We want the pressure at which the density of NaAuRe2O8 (I-4) reaches 7.441 g/cm³, within 0.050 g/cm³. PBEsol calculations in the unnamed code answer this. We restrict the search to the settings we can compute, which are 0, 1.5, 3, 4.5 and 6 GPa.

We start at 0 GPa. The result is 7.281 g/cm³. Our current result is too low. Because pressure raises the density, we choose 1.5 GPa next. That run gives 7.538 g/cm³. We find no suitable setting. The target of 7.441 g/cm³ falls between the results for the neighbouring settings 0 GPa and 1.5 GPa. Both lie outside the tolerance. Of the two, 1.5 GPa comes closest with 7.538 g/cm³. Interpolating in a straight line, we estimate the target at about 0.9 GPa.